The task here is to find the pressure at which ZrHfPb2O6 (P4/mmm) has a mean nearest-neighbour distance of 2.212 Å, allowing 0.002 Å either way. The calculations use PBE in CP2K 2026.2. I can only run the calculation at the following settings: 0, 3, 6 and 9 GPa.

A run at 6 GPa comes first, and it yields 2.224 Å.

My result is too high at this point. Since pressure usually brings the atoms closer together, the next setting should be 9 GPa. It gives 2.212 Å. That meets the tolerance, and the search is complete.